I wanted to find, among 15 films with (100) faces that contain carbon, one with a minimum direct gap of 0.87 eV give or take 0.20 eV. Each candidate was calculated in turn with PBEsol in VASP 6.6.1.

For each candidate, the mean nearest-neighbour distance is known from earlier calculations and is shown below.

```
candidate       crystal structure                    film  mean nearest-neighbour distance (Å)
Si2Ge2SnC(100)               Imm2                   3.6 Å                                2.128
Si4C(100)                   I-4m2                   3.5 Å                                2.028
Si9C(100)                    Imm2                   3.7 Å                                2.090
Si4SnC(100)                  Imm2                   3.6 Å                                2.094
CsCNO(100)                   Pnma                  11.7 Å                                1.670
RbPC2N2(100)                    –   9 Å, P at the surface                                1.561
Li2CN2(100)                I4/mmm                   3.7 Å                                1.530
Zr4As4C(100)               I4/mmm                   4.6 Å                                2.416
Si2CN4(100)                  Aea2                   8.3 Å                                1.478
Si2GeC(100)                Pmn2_1                   8.5 Å                                1.992
RbAsC2N2(100)                   –  9 Å, As at the surface                                1.581
CsCSN(100)                   Pnma                   4.0 Å                                1.757
Si2GeSnC2(100)              I-4m2                   3.5 Å                                1.957
Si3GeC2(100)                 Imm2                   8.0 Å                                1.949
RbC2N3(100)                  Pbcm                   8.6 Å                                1.488
```

Earlier results for films with (100) faces that contain carbon suggest that the minimum direct gap is mostly smaller when the mean nearest-neighbour distance is larger. That guided my choice.

For Si9C(100), my first candidate, the minimum direct gap is 1.13 eV. With the value too high, the next candidate is Si2Ge2SnC(100), with a larger mean nearest-neighbour distance (2.128 Å). It yields 0.84 eV. That matches 0.87 eV, so this is the crystal I was after, found in two runs.